Among 14 films that contain tellurium, which reaches an electron affinity of 3.05 eV to within 0.03 eV? GPAW calculations with HSE06@PBE, one candidate at a time, will tell. Geometries come from an earlier relaxation with PBEsol.

The band gap of each candidate is known from earlier calculations:

```
candidate	crystal structure	film	band gap (eV)
HfGeTe4(110)	Cmc2_1	7.7 Å	1.210
Pb3TeSeS(110)	I4mm	9.3 Å	1.106
Te8Se(100)	C2	3.7 Å	1.631
Cd3Te2Se(100)	Imm2	6.8 Å	2.242
GaAgTe2(110)	I-42d	4.4 Å	2.558
MgTe(10-10)	wurtzite	7.9 Å	3.291
Zn2TeSe(11-20)	P3m1	6.2 Å	2.949
Ge2SnTe2Se(010)	Cm	8.3 Å	0.973
Ge4Te2SeS(010)	Cm	6.0 Å	1.029
Mg3Te2S(11-20)	P3m1	8.7 Å	3.236
Cd2TeSe(11-20)	R3m	8.9 Å	2.066
Zn3Te2Se(100)	Imm2	4.2 Å	3.314
Ge5Te3S2(010)	Cm	4.0 Å	2.002
Mg2HgTe2Se(100)	Imm2	9.0 Å	2.242
```

Earlier results for films that contain tellurium show that those with a larger band gap mostly have a smaller electron affinity. This guides the choice of candidates.

The calculation for HfGeTe4(110), the first candidate, yields 3.92 eV. Too high, so next comes a crystal with a larger band gap: Mg3Te2S(11-20), at 3.236 eV. It gives 3.06 eV. This crystal is the one sought, and the search ends here.